Task: among 12 crystals that contain selenium, find one with a density of 8.43 g/cm³, within 0.20 g/cm³. Method: PBEsol. Program: VASP. One candidate per run.

Known mean atomic mass of the candidates:

| candidate | structure | mean atomic mass (u) |
|---|---|---|
| CaCrSe4 | I4_1/amd | 68.0 |
| AlGaSe3 | R3c | 66.7 |
| ZnCd4Te4Se | R3m | 110.4 |
| FeSe | NiAs type | 67.4 |
| MgZnCd2Se4 | Cm | 78.8 |
| Li4SeS | P4/mmm | 23.1 |
| NaPTeSe | P3m1 | 65.1 |
| Pb2TeSe | R-3m | 155.2 |
| Mg6Se5S | Cm | 47.7 |
| RbAuSe | Cmcm | 120.5 |
| Al2BiSe4 | P4/nnc | 82.7 |
| AlAgSiTe3Se | P1 | 89.2 |

Among crystals that contain selenium, a higher mean atomic mass mostly goes with a higher density, according to earlier results. We use this to choose the next candidate.

First candidate: AlAgSiTe3Se. Its density comes out at 5.25 g/cm³. Too low. So the next candidate has a higher mean atomic mass. This is Pb2TeSe, at 155.2 u. Result: 8.36 g/cm³. This crystal is the one sought. The search ends.